The aim was an ionisation energy of 6.191 eV for Mg2SnBr6 (single layer), within 0.010 eV, by adjusting the biaxial strain in its plane. All runs were PBEsol calculations in GPAW 26.7.0. Bear in mind that the only settings available for runs are -1.6, -0.8, 0, +0.8 and +1.6 %.

At -1.6 %, the starting point, the result was 6.148 eV. The opening run took the setting at one limit of the range and fell short. Every remaining candidate therefore lay on one side, and -0.8 % came next, giving 6.198 eV. That falls within the tolerance, so no further runs were needed. Exactly 6.191 eV would, by interpolation between the runs, correspond to about -0.912 %.